Which of 13 crystals that contain zinc has a mean nearest-neighbour distance of 3.103 Å, to within 0.040 Å? To answer this, the mean nearest-neighbour distance is calculated with r2SCAN in VASP for one candidate at a time. Known values of the mean atomic mass for all candidates are collected in the table below.

```
candidate    structure  mean atomic mass (u)
Zn12Te10SeS         P1                 90.48
ZnPbSe2         I4/mcm                107.63
GdZn         CsCl type                111.31
ZnS          NiAs type                 48.72
ZnCdTe2           R-3m                108.25
Zn2GeSnAs4         I-4                 77.72
MgZn3         P6_3/mmc                 55.11
MgZnGe2O4           Pm                 37.37
Zn3Ag3Sn2         Pmm2                 94.65
MgZnSiO4            Cm                 25.97
MgZnCd2Te4        P3m1                103.11
ZnCdSe2            R3m                 83.93
MgZnSeS            R3m                 50.18
```

In earlier results for crystals that contain zinc, the mean atomic mass and the mean nearest-neighbour distance mostly rise together, those with a higher mean atomic mass having a larger mean nearest-neighbour distance. This serves as a guide to the choice.

1. For MgZn3, the first candidate, the calculation yields 2.713 Å.
2. Since the value falls short of the target, the next candidate should have a higher mean atomic mass. The choice falls on ZnCdSe2 (83.93 u), which gives 2.504 Å.
3. For ZnCdSe2, the value departs from the target rather than approaching it. This shows that the mean atomic mass is not all that matters, and further candidates are considered. Being too low, this value points to a crystal with a higher mean atomic mass. GdZn, with 111.31 u, is calculated next and gives 3.104 Å.

This crystal is therefore the one sought, and the search ends.